Search over thickness of a film with (010) faces for a wanted band gap of LiGaS2 (Pna2_1)

What thickness of a film with (010) faces brings the band gap of LiGaS2 (Pna2_1) to 2.883 eV, within 0.002 eV? This was settled by calculations with PBEsol, using VASP 6.6.1. The settings at which runs are possible are limited to 3.9, 7.9, 11.8 and 15.8 Å.

The search was started at 7.9 Å, where 2.895 eV was obtained. Too high a value was obtained, and one run does not show which way to go. A second run at 3.9 Å gave 3.120 eV. Going in the other direction, a run at 15.8 Å was made, giving 2.884 eV. The tolerance is met by this value, so the search was concluded.

A complete list of the runs is given below, in chronological order.

```
thickness (Å),band gap (eV)
7.9,2.895
3.9,3.120
15.8,2.884
```